### Selecting among crystals of space group Pm that contain nitrogen by maximum zone-centre phonon frequency without LO shift

The question is which of 13 crystals of space group Pm that contain nitrogen has a maximum zone-centre phonon frequency without LO shift of 852.9 cm⁻¹, within 10.0 cm⁻¹. The maximum zone-centre phonon frequency without LO shift is calculated with PBE in the unnamed code, one candidate at a time.

Earlier calculations give the bulk modulus of each candidate, listed in the table below.

| candidate | bulk modulus (GPa) |
|---|---|
| ScAlGa2N4 | 164.36 |
| Ge5SnN8 | 142.97 |
| HfSi4GeN8 | 192.57 |
| Hf5GeN8 | 120.66 |
| Si4GePbN8 | 154.57 |
| AlGa2As2N | 79.88 |
| YAlGa2N4 | 148.26 |
| HfGe5N8 | 152.13 |
| Si5GeN8 | 223.04 |
| Si4GeSnN8 | 192.21 |
| ZnAl6SiN8 | 191.69 |
| GeSn5N8 | 83.08 |
| V3Bi3N8 | 43.95 |

Earlier results show a trend among crystals of space group Pm that contain nitrogen: the bulk modulus and the maximum zone-centre phonon frequency without LO shift mostly rise together, so a higher bulk modulus points to a higher maximum zone-centre phonon frequency without LO shift. The candidates are chosen accordingly.

1. Calculation starts with Si4GeSnN8, whose maximum zone-centre phonon frequency without LO shift comes out at 1038.8 cm⁻¹.
2. The next candidate, Hf5GeN8, has a lower bulk modulus of 120.66 GPa, chosen because the last result was too high. Its result is 852.0 cm⁻¹.

With this result the crystal sought is found, and no further candidates are examined.